Searching for a wanted volume per atom across crystals that contain nickel

Which of these 10 crystals that contain nickel has a volume per atom of 14.86 Å³, to within 0.30 Å³? To find out, we calculate the volume per atom for one candidate at a time, using MS-PBEl in VASP 6.6.1. For each candidate, the mean atomic mass is already available. The table below lists it.

```
candidate,structure,mean atomic mass (u)
Al4CoNi,P4/mmm,37.6
FeNiSb,P-62m,78.8
HfNi2Si2,I4/mmm,70.4
Ni6Cu2C,Fm-3m,54.6
In4NiPd,P4/mmm,104.1
TaNi2Si2,I4/mmm,70.9
AlNi,CsCl type,42.8
AlNi4,I4/m,52.4
Ni3Si,Cu3Au type,51.0
ZrNiGe,half-Heusler,74.2
```

Earlier results for crystals that contain nickel show that those with a higher mean atomic mass mostly have a larger volume per atom as well. We can use this to guide our choice among the candidates. We start with In4NiPd, whose volume per atom comes out as 20.68 Å³. The result is above the target. Moving to a lower mean atomic mass leads to HfNi2Si2, whose mean atomic mass is 70.4 u. The calculation gives 13.33 Å³. If we draw a straight line through the last two results, it reaches the target at a mean atomic mass of roughly 77.4 u. The closest remaining candidate is FeNiSb (78.8 u), which gives 15.05 Å³. This falls within the tolerance, so the search is complete after three runs, and this crystal is our answer.